The search concerns 14 crystals of space group P2, and the goal is a formation energy of -1.66 eV/atom, within 0.10 eV/atom. With PBE in CP2K, the candidates are calculated one at a time. Values of the volume per atom, known from earlier calculations, are available for all candidates and are gathered below.

<table>
<tr><th>candidate</th><th>volume per atom (Å³)</th></tr>
<tr><td>Sc2TaNbO8</td><td>11.85</td></tr>
<tr><td>YScTa2O8</td><td>12.37</td></tr>
<tr><td>AlCuMo2O8</td><td>10.64</td></tr>
<tr><td>CdHgTeS</td><td>28.56</td></tr>
<tr><td>SiSn3O8</td><td>11.33</td></tr>
<tr><td>AlCuMo2S8</td><td>17.71</td></tr>
<tr><td>HfTiSi2Ge2</td><td>16.30</td></tr>
<tr><td>ZrTaVSi6</td><td>14.72</td></tr>
<tr><td>Lu2TaNbO8</td><td>12.15</td></tr>
<tr><td>SiGeO4</td><td>13.54</td></tr>
<tr><td>TaVAl2O8</td><td>9.85</td></tr>
<tr><td>HfGePbO6</td><td>22.15</td></tr>
<tr><td>HfTi2SnO8</td><td>13.06</td></tr>
<tr><td>AlCuMo2Se8</td><td>20.88</td></tr>
</table>

Previous results for crystals of space group P2 indicate that a larger volume per atom mostly comes with a higher formation energy. Candidates are chosen with this in mind. The search starts with CdHgTeS. Its formation energy is -0.26 eV/atom. Above the target as it is, this result calls for a crystal with a smaller volume per atom. The choice falls on HfGePbO6, with 22.15 Å³, which gives -1.70 eV/atom. Since this falls within the tolerance, the search is complete and this crystal is the answer.